### Pressure as a control parameter for the lattice parameter c of HfTi7Si7Ge (Pm)

This section determines which pressure brings the lattice parameter c of HfTi7Si7Ge (Pm) to 10.0037 Å within 0.0040 Å, using PBEsol in GPAW. Calculations are available only at 0, 1.5, 3 and 4.5 GPa.

Beginning at 0 GPa, the calculation returns 10.0332 Å. So far the value is too high. It is known that pressure usually shortens the lattice parameters. The next run accordingly used 3 GPa and obtained 9.9766 Å. A straight line through the previous two results crosses the target at about 1.6 GPa. Taking the nearest available setting, 1.5 GPa, yields 10.0042 Å. This lies within the tolerance, and the search ends after three runs.